**Searching crystals of space group Imm2 that contain arsenic for a target lattice thermal conductivity at 300 K**

The task is to find, among 12 crystals of space group Imm2 that contain arsenic, one with a lattice thermal conductivity at 300 K of 19 W/(m K), to within 1 W/(m K). Each candidate needs its own PBEsol calculation in the unnamed code. For each candidate we already know the transverse speed of sound from previous calculations, as the table shows.

\begin{tabular}{lr}
\hline
candidate & transverse speed of sound (km/s) \\
\hline
Al5As4P & 3.43 \\
In5SbAs4 & 2.11 \\
GaIn4As2P3 & 2.53 \\
Ga5AsP4 & 3.40 \\
Ga5SbAs4 & 2.72 \\
AlGaInAs3 & 2.67 \\
In5AsP4 & 2.51 \\
AlGa2Sb2As & 2.59 \\
Al5Sb3As2 & 2.82 \\
AlGa2AsP2 & 3.44 \\
Ga2In3As5 & 2.39 \\
In5As4P & 2.25 \\
\hline
\end{tabular}

Past results for crystals of space group Imm2 that contain arsenic guide the search. In these crystals a higher transverse speed of sound mostly means a higher lattice thermal conductivity at 300 K. The search begins with AlGa2AsP2. The calculation yields a lattice thermal conductivity at 300 K of 36 W/(m K). Too high, so you choose Ga5SbAs4, whose transverse speed of sound is lower at 2.72 km/s. The calculation gives 19 W/(m K). The value is close enough to 19 W/(m K), so this crystal is the answer.